The goal is a lattice parameter a of 3.226 Å for MgZnO2 (P-4m2), within 0.003 Å. We vary the pressure and calculate with PBEsol in VASP 6.6.1. Calculations are available only at 0, 4, 8 and 12 GPa.

The search begins at 0 GPa, with a result of 3.252 Å.

The current result is too high. It is known that pressure usually shortens the lattice parameters. The search therefore moves to 8 GPa, which gives 3.208 Å.

Drawing a straight line through the last two results points to about 4.7 GPa. At the nearest setting, 4 GPa, the result is 3.227 Å.

The tolerance is met, and the search ends here.